The task is to find the biaxial strain in the plane normal to [001] at which BAs (zinc blende) has a shortest interatomic distance of 2.088 Å. A result within 0.002 Å counts. We use r2SCAN in the unnamed code. The available settings are 0, +0.5, +1, +1.5, +2, +2.5 and +3 %. No values in between can be computed here.

Run one, at 0 %, gives 2.071 Å.

So far the value is too low. Since stretching a crystal usually moves its atoms apart, the search moves to +1.5 %. That run gives 2.088 Å.

That is within the tolerance, so the search ends.